## Progress report: searching crystals that contain germanium for a given minimum direct gap

This search covers 12 crystals that contain germanium. The target is a minimum direct gap of 0.68 eV, with a tolerance of 0.08 eV, and I calculate the candidates singly with rSCAN in VASP 6.6.1. All structures were relaxed beforehand with PBEsol, and I kept them fixed for the calculations reported here.

Here is the mean atomic mass of every candidate, known in advance.

| candidate | mean atomic mass (u) |
|---|---|
| HfGeO4 (Cmmm) | 52.5 |
| ZrGe3O8 (Pm) | 36.4 |
| SiGe (P3m1) | 50.4 |
| Si7Ge (Amm2) | 33.7 |
| Ge6Te3Se2S (C2/m) | 84.0 |
| ZrTiGe2O6 (P4/mmm) | 38.0 |
| ZrGe2N4 (R3m) | 41.8 |
| GeSnO4 (Cmmm) | 42.6 |
| GeSnTeS (R3m) | 87.8 |
| Cs2Ge2Br3Cl3 (P-4m2) | 75.7 |
| GePb4Te4Se (R3m) | 149.1 |
| Tl2Ge2Br3Cl3 (P-4m2) | 90.0 |

For crystals that contain germanium, the minimum direct gap is mostly smaller where the mean atomic mass is higher, according to earlier results. This guided my choice. Starting with SiGe, I get 1.12 eV for the minimum direct gap. The value is above the target. I therefore chose Cs2Ge2Br3Cl3, with its higher mean atomic mass of 75.7 u, and got 0.67 eV. This crystal is the one that matches the target of 0.68 eV, so the search is complete.